### Finding the share of Mg replaced by Zn that gives MgO (rock salt) a chosen longitudinal speed of sound

At what share of Mg replaced by Zn does the longitudinal speed of sound of MgO (rock salt) reach 8.47 km/s, within 0.20 km/s? We answer this with calculations using PBEsol in VASP. Only the following settings are available for runs: 0, 25, 50, 75 and 100 %.

Starting at 100 %, we find 6.37 km/s. An initial calculation at the limit of the range gave a value below the target. Only settings in one direction are therefore left, and 75 % follows with 6.90 km/s. If the value changes linearly, the target lies at about 1 %. So we take 0 %, the nearest setting, and find 9.61 km/s. Drawing a straight line through the last two results, we expect the target near 32 %. We run at 25 %, the closest setting available, and obtain 8.44 km/s. Since this is within the tolerance, the search is finished after four runs.